The question addressed here was at which biaxial strain in the (0001) plane the minimum direct gap of AlGa2N3 (P3m1) would equal 3.178 eV to within 0.030 eV. It was answered with G0W0@LDA calculations in ABINIT. The geometries used here were taken from earlier relaxations with PBEsol. The grid of settings comprised 0, +1, +2 and +3 % only.

The first run, at 0 %, gave 3.681 eV. A value that was too high came from the first run, which used an extreme setting. The remaining settings all lay on one side, so +2 % was taken next, with a result of 3.391 eV. From the last two points, a linear estimate put the target at roughly +3.5 %. The closest setting, +3 %, was used next and gave 3.174 eV. This lay close enough to the target of 3.178 eV, and the search stopped after three runs.